Finding a crystal with a given effective hole mass among crystals that contain yttrium

Our task is to find, among 12 crystals that contain yttrium, a crystal with an effective hole mass of 0.8 mₑ, within 0.1 mₑ. Each candidate is calculated in turn with PBE, using the unnamed code. Each candidate's band gap is already available from earlier calculations, and the table below sets these values out.

```
candidate           band gap (eV)
LuYTa2O8 (P2)                 4.2
Y2GaN3 (P3m1)                 0.6
LiYZr2O6 (Amm2)               3.5
NaYZr2O6 (Amm2)               3.4
YGaIn2O6 (R3)                 2.0
Y2Sc3Al3N8 (Pmm2)             0.6
YSc2Al2GaN6 (C2)              1.2
YScAl2In4N8 (Fmm2)            0.5
KYZr2O6 (Amm2)                3.7
YGa5N6 (P3m1)                 1.5
Y2Sc3InN6 (Pm)                1.1
YSc2Al2N5 (R3m)               0.4
```

Within crystals that contain yttrium, earlier results show that a larger effective hole mass is mostly found together with a larger band gap, and we let this guide the choice. Beginning with Y2Sc3InN6, we find an effective hole mass of 0.4 mₑ. Since the value is too low, the search turns to a larger band gap, choosing YGa5N6 (1.5 eV). It gives 0.6 mₑ. By a linear estimate from the last two results, the target should lie at a band gap of about 1.9 eV. The candidate left that comes nearest is YGaIn2O6, with 2.0 eV, and its result is 1.9 mₑ. At this point the search can go no further. The rule we have followed, together with what the calculations have shown, puts the band gap of the wanted crystal somewhere between 1.5 eV and 2.0 eV, yet none of the remaining candidates lies there. Of everything computed in the three runs, the value for YGa5N6 came closest, at 0.6 mₑ.